Screening of crystals of two elements for a target basal-plane phonon-limited resistivity at 300 K

The 15 candidates are crystals of two elements, and the aim is a basal-plane phonon-limited resistivity at 300 K of 15.49 μΩ cm within 2.00 μΩ cm. Calculations use r2SCAN in the unnamed plane-wave code, one candidate per run.

Known Drude plasma energy of the candidates, from previous calculations:

| candidate | structure | Drude plasma energy (eV) |
|---|---|---|
| Ti2Ag | I4/mmm | 4.0 |
| AgPt | WC type | 7.2 |
| TiCu | P4/nmm | 4.3 |
| CuPd3 | I4/mmm | 5.1 |
| Al2Cu | P-3m1 | 7.7 |
| LiPd | WC type | 6.3 |
| SiTe2 | CdI2 type | 3.5 |
| TiAl | I4_1/amd | 2.9 |
| PdPt3 | I4/mmm | 6.8 |
| ZnCu | NiAs type | 9.2 |
| SnSb | I4mm | 6.9 |
| MoGe | WC type | 3.5 |
| ZrAg | P4/nmm | 4.5 |
| Au3Pt | P-6m2 | 7.4 |
| Hf2S | P6_3/mmc | 3.0 |

The choice was guided by earlier results for crystals of two elements: where the Drude plasma energy is higher, the basal-plane phonon-limited resistivity at 300 K is mostly lower.

ZnCu is calculated first. Its basal-plane phonon-limited resistivity at 300 K comes out as 4.14 μΩ cm. Since the last value falls short of the target, a candidate with a lower Drude plasma energy is chosen. Al2Cu (7.7 eV) gives 4.10 μΩ cm. The result for Al2Cu moved away from the target, against the rule of thumb. So the Drude plasma energy is not all that counts. The search continues. Since the last value falls short of the target, a candidate with a lower Drude plasma energy is chosen. LiPd (6.3 eV) gives 2.30 μΩ cm. The rule of thumb fails for LiPd: its result lies further from the target. The Drude plasma energy therefore does not decide alone. More candidates follow. Since the last value falls short of the target, a candidate with a lower Drude plasma energy is chosen. CuPd3 (5.1 eV) gives 12.73 μΩ cm. A straight line through the last two points meets the target at a Drude plasma energy of about 4.8 eV. ZrAg is taken as nearest, at 4.5 eV, and gives 15.40 μΩ cm. With this, a crystal matching the target of 15.49 μΩ cm is identified. The search ends here.